## Matching a desired longitudinal speed of sound within crystals that contain zinc

We search 14 crystals that contain zinc for a longitudinal speed of sound of 3.77 km/s within 0.10 km/s. The longitudinal speed of sound of each candidate is calculated separately with PBEsol in VASP 6.6.1.

The mean nearest-neighbour distance of each candidate is known from earlier calculations. The values are listed below.

| candidate | structure | mean nearest-neighbour distance (Å) |
|---|---|---|
| Li2Zn2SbP | P-4m2 | 2.54 |
| ZnAlGaSiAs4 | I-4 | 2.40 |
| Zn3BeSeS3 | P3m1 | 2.28 |
| ZnNiAu2 | P4/mmm | 2.71 |
| Mg7ZnSe8 | Cmmm | 2.69 |
| ZnCd2Te2Se | I-4m2 | 2.65 |
| MgZnGeSnO6 | R3 | 1.95 |
| MgZn2Te3 | P-3m1 | 2.86 |
| Zn4Te3Se | Amm2 | 2.54 |
| ZnSiSbAs | I2_12_12_1 | 2.46 |
| MgZn3Se4 | P3m1 | 2.45 |
| Zn6Se5S | P3m1 | 2.41 |
| HfZn2GeO6 | R3 | 1.94 |
| Zn5Te3Se2 | R3m | 2.51 |

Earlier results for crystals that contain zinc show that those with a larger mean nearest-neighbour distance mostly have a lower longitudinal speed of sound. This guides the choice among the candidates. Candidate 1 is ZnNiAu2. Its longitudinal speed of sound is 4.02 km/s. The result is above the target. A larger mean nearest-neighbour distance is chosen next: MgZn2Te3, with 2.86 Å, which gives 3.81 km/s. This value is within the tolerance. The search ends with this crystal, after two runs.